### Tuning the volume per atom of Si (C2/m) by biaxial strain in the (001) plane

We seek the biaxial strain in the (001) plane that brings the volume per atom of Si (C2/m) to 21.71 Å³, within 0.04 Å³, using PBE calculations in the unnamed code. Runs can be made only at -0.8, 0, +0.8 and +1.6 %.

Starting at 0 %: 21.25 Å³. The value so far is too low. Since stretching a crystal usually gives it more volume, the next setting is +1.6 %, on the side this indicates. It gives 21.73 Å³. This is within the tolerance, and the search ends.